**Selection of a candidate from crystals of three elements on the basis of minimum direct gap**

Which of 9 crystals of three elements has a minimum direct gap of 0.960 eV within 0.100 eV? To answer this, candidates were calculated one after another using HSE06 as implemented in VASP. Prior to these calculations, the geometries were optimised with PBE+D3(BJ). Known values of mean atomic mass for the candidates are collected in the table below.

```
candidate,structure,mean atomic mass (u)
W2SeS3,P2/m,90
W3MoS8,P-6m2,75
Zr2Br3Cl5,P1,60
ZrHf3Se8,P2/m,105
Zr4Se3S5,P3m1,64
GaInTe2,P-3m1,110
ZrHfCl8,P2,55
HfSnS4,P2/m,71
TaVO5,P2_1/m,45
```

Among crystals of three elements, a higher mean atomic mass has in earlier results mostly gone with a smaller minimum direct gap. The selection of candidates was guided accordingly.

The calculation for TaVO5, the first candidate, gives 3.641 eV.

The value lies above the target. The next candidate, W2SeS3, has a higher mean atomic mass of 90 u and yields 1.872 eV.

As the result exceeds the target, we turned to ZrHf3Se8, whose mean atomic mass is higher (105 u). The calculated value is 1.026 eV.

This crystal is therefore the one sought, and the search ends here.